Using GPAW with PBE, a series of runs for Si5SnC6 (P3m1) was made to locate the biaxial strain in the (0001) plane that gives a volume per atom of 11.19 Å³ to within 0.05 Å³. Only the settings -2.4, -1.2, 0, +1.2 and +2.4 % were accessible in the calculations.

The first run, at 0 %, gives 11.46 Å³.

It is known that stretching a crystal usually gives it more volume. With the current value too high, −2.4 % is chosen next and yields 10.98 Å³.

A linear estimate from the last two points puts the target near −1.4 %, so the next run is at −1.2 %, the closest available setting. It yields 11.22 Å³.

Since this is within the tolerance, no further runs are needed, and the search is complete after three runs.